NiCu2Pt (C2/m): setting the density by pressure

At what pressure does the density of NiCu2Pt (C2/m) reach 12.66 g/cm³, within 0.01 g/cm³? Calculations with PBE in the unnamed code answer this. For this search, the available settings are 0, 1.5, 3 and 4.5 GPa. Values in between cannot be calculated.

Run one is at 0 GPa. It yields 12.46 g/cm³. We know that pressure raises the density. The current value is too low. This points to 3 GPa as the next setting. The result is 12.66 g/cm³. It meets the tolerance. In total the search took two runs.